Task: among 8 crystals of space group I4/mmm, find one with a c-axis Drude plasma energy of 4.1 eV ± 0.1 eV. Candidates are calculated one by one with PBEsol in the unnamed plane-wave code.

Values of Fermi velocity for the candidates are known from earlier calculations and are given in the following table.

| candidate | mean Fermi velocity (×10⁵ m/s) |
|---|---|
| HfAl3 | 6.421 |
| Ta2CuRu | 4.767 |
| LuC2 | 10.267 |
| VW2 | 7.148 |
| Ti2AlCu | 3.224 |
| CuPd3 | 2.407 |
| TaW2 | 8.326 |
| YC2 | 9.397 |

Among crystals of space group I4/mmm, earlier results indicate that a higher Fermi velocity mostly goes with a higher c-axis Drude plasma energy. The choice of candidates was guided by this. Starting with YC2, a c-axis Drude plasma energy of 7.9 eV is obtained. Too high. Next is CuPd3, whose Fermi velocity is lower (2.407 ×10⁵ m/s). Result: 4.1 eV. The result for CuPd3, 4.1 eV, is within tolerance. Two runs were needed.